To find which of 9 crystals with the rock-salt structure has a lattice parameter a of 5.070 Å within 0.090 Å, calculations with SVWN5 in VASP were carried out candidate by candidate. The candidates are listed below together with their known mean atomic mass.

\begin{tabular}{lr}
\hline
candidate & mean atomic mass (u) \\
\hline
NiO & 37.35 \\
PbSe & 143.09 \\
EuS & 92.01 \\
SrO & 51.81 \\
KF & 29.05 \\
FeO & 35.92 \\
PbS & 119.63 \\
PbTe & 167.40 \\
SnTe & 123.16 \\
\hline
\end{tabular}

Among crystals with the rock-salt structure, a higher mean atomic mass has been found in earlier results to go mostly with a larger lattice parameter a, and the choice of candidates was guided accordingly. For SnTe, the first candidate, the calculation gave 6.233 Å. The target having been exceeded, SrO was chosen for its lower mean atomic mass of 51.81 u. Its calculation gave 5.074 Å. The result matches the target of 5.070 Å, and the search among the crystals was ended.